### Tuning the minimum direct gap of MoTeSe (P-6m2) by biaxial strain in the (0001) plane

The aim was to find the biaxial strain in the (0001) plane at which MoTeSe (P-6m2) attained a minimum direct gap of 0.669 eV within 0.010 eV. Calculations were performed with LDA in SIESTA. Structural relaxation had been performed beforehand with PBE+D3(BJ). Only the settings -2.25, -1.5, -0.75 and 0 % were available for the calculations.

A first calculation was performed at 0 % and yielded 0.593 eV. An extreme setting was used first, and its result was too low. This left settings on one side only. Of these, -1.5 % was calculated next, with a result of 0.759 eV. A straight line through the last two runs reached the target at about -0.69 %. The nearest available setting, -0.75 %, gave 0.674 eV. The result was accordingly accepted as matching the target of 0.669 eV, and the search was stopped.